For LaNiBN (P4/nmm), the biaxial strain in the (100) plane was sought at which the density equalled 7.05 g/cm³ to within 0.02 g/cm³. The density was calculated with PBE using SIESTA. No settings other than -1.5, 0, +1.5 and +3 % could be used for the runs.

The first run, at -1.5 %, gave 7.16 g/cm³.

The current value was too high, and because stretching a crystal usually lowers its density, the search turned to the side this implied. At +1.5 % the result was 6.94 g/cm³.

The last two results, joined by a straight line, pointed to roughly 0.0 %. Since 0 % was the nearest available setting, the run was made there, giving 7.05 g/cm³.

With 7.05 g/cm³ at 0 %, the target of 7.05 g/cm³ was met. In total, three runs were made.